### Mean nearest-neighbour distance across crystals that contain ruthenium

This entry looks for a mean nearest-neighbour distance of 2.64 Å, to within 0.02 Å, among 8 crystals that contain ruthenium, calculating one candidate at a time with PET-OMat-S in UPET.

For guidance, the table gives the known mean atomic mass of every candidate.

| candidate | structure | mean atomic mass (u) |
|---|---|---|
| Sr2RuBiO6 | Fm-3m | 58 |
| RuMo7 | P2/m | 97 |
| NbCr2RuN2 | P4mm | 54 |
| CoIr2Ru | Cm | 136 |
| TaRuN | P4/nmm | 99 |
| Al4Ni3Ru | Im-3m | 48 |
| MnCoRu2 | Imm2 | 79 |
| Pd3Ru | Cu3Au type | 105 |

Within crystals that contain ruthenium, earlier results mostly pair a higher mean atomic mass with a larger mean nearest-neighbour distance. The selection follows this. NbCr2RuN2 is calculated first and gives 2.01 Å. Below target, so the next pick is CoIr2Ru, whose mean atomic mass, 136 u, is higher. Result: 2.63 Å. Found it. This crystal meets the tolerance after two runs.